## Density of states near the Fermi level among crystals that contain silver

Goal: among 10 crystals that contain silver, find one with a density of states near the Fermi level of 0.165 states/eV per atom, within 0.010 states/eV per atom. Density of states near the Fermi level is calculated one candidate at a time with TM in VASP 6.6.1.

Earlier calculations supply volume per atom for all candidates, listed below.

\begin{tabular}{lrr}
\hline
candidate & structure & volume per atom (Å³) \\
\hline
Ag3Sn & Pmmn & 18.2 \\
AgPd2Sn & P4/mmm & 16.4 \\
CuAg2 & I4/mmm & 15.0 \\
CaAg2Ge2 & I4/mmm & 19.8 \\
Cu3Ag & Cmmm & 12.8 \\
MgAgSb & half-Heusler & 22.5 \\
In3NiAg & P3m1 & 19.3 \\
NbCo2Ag & Heusler & 13.3 \\
NiCuAg2Sn2 & Immm & 17.3 \\
AgPd3 & Cmmm & 15.2 \\
\hline
\end{tabular}

The choice follows a trend seen before in crystals that contain silver. A larger volume per atom there mostly means a lower density of states near the Fermi level. AgPd3 is run first and gives 1.114 states/eV per atom. This is too high, so a crystal with a larger volume per atom comes next: MgAgSb, whose volume per atom is 22.5 Å³. It gives 0.162 states/eV per atom. The result is close enough to 0.165 states/eV per atom, so this crystal is the one. Search finished.